# Adjusting pressure to reach a target lattice parameter c in Y2GaInS6 (P-6m2)

To find the pressure that gives Y2GaInS6 (P-6m2) a lattice parameter c of 14.6255 Å (within 0.0200 Å), we ran a series of LDA calculations in CP2K 2026.2. For this question, the choice is limited to 0, 1.5, 3, 4.5 and 6 GPa, since those are the only settings at which runs are possible.

We start at 6 GPa. This gives 14.5514 Å.

At this point the result is too low. It is known that pressure usually shortens the lattice parameters. Following that, the next run uses 4.5 GPa, and the value there is 14.6255 Å.

This falls inside the tolerance, so no further runs are needed. In total the search took two runs.